# Solving for the pressure at which CsCaF3 (cubic perovskite) reaches a target volume per atom

The pressure is varied for CsCaF3 (cubic perovskite). The aim is a volume per atom of 16.47 Å³, with a tolerance of 0.07 Å³. CP2K 2026.2 computes each run with LDA. Only the following settings can be computed: 0, 2, 4 and 6 GPa.

At 0 GPa, the first run yields 17.38 Å³.

The value so far is too high. We know that pressure lowers the volume per atom. The next setting is therefore 4 GPa. It gives 16.45 Å³.

The result is close enough to 16.47 Å³. No further run is needed.